For Co3Rh3W2 (Amm2), the strain along [001] under uniaxial stress yielding a volume per atom of 13.538 Å³ to within 0.007 Å³ is sought. SevenNet-l3i5 calculations with SevenNet are used for this purpose. No settings other than 0, +1, +2 and +3 % were available for the calculations.

An initial run at +3 % yields 13.586 Å³. The current value was too high. Given that stretching a crystal usually gives it more volume, a run at +2 % was carried out, and 13.539 Å³ was found. The target of 13.538 Å³ is thus met within the tolerance, and no further runs were required.